**Finding the right band gap among crystals that contain zinc**

Which of 10 crystals that contain zinc has a band gap of 2.932 eV, to within 0.100 eV? To find out, the band gap is calculated for one candidate at a time with AM05 in SIESTA. The structures used here come from an earlier relaxation with r2SCAN, a different method from the one used for the values.

Each candidate comes with a known mean atomic mass, listed here:

```
candidate	structure	mean atomic mass (u)
ZnPt3O6	Cmmm	75
ZnSiCl6	P3	38
MgZn2O3	I4/mmm	34
Sc3ZnGaCdO8	R3m	36
ZnAl3GaCdO8	R3m	33
MgZn2GaInO6	Pm	40
ZnWSe4	Pnc2	94
CaZn2O3	I4/mmm	36
HfZnN2	I4_1/amd	68
MgZnSiO4	Imma	26
```

For crystals that contain zinc, past results indicate that the mean atomic mass and the band gap tend to move in opposite directions. A higher mean atomic mass therefore points to a smaller band gap, which informs the next choice.

The first candidate is HfZnN2, with a band gap of 1.036 eV. Since the value is below the target, a crystal with a lower mean atomic mass comes next. MgZnSiO4, whose mean atomic mass is 26 u, yields 2.923 eV. With that result, the search has found its crystal, after two runs.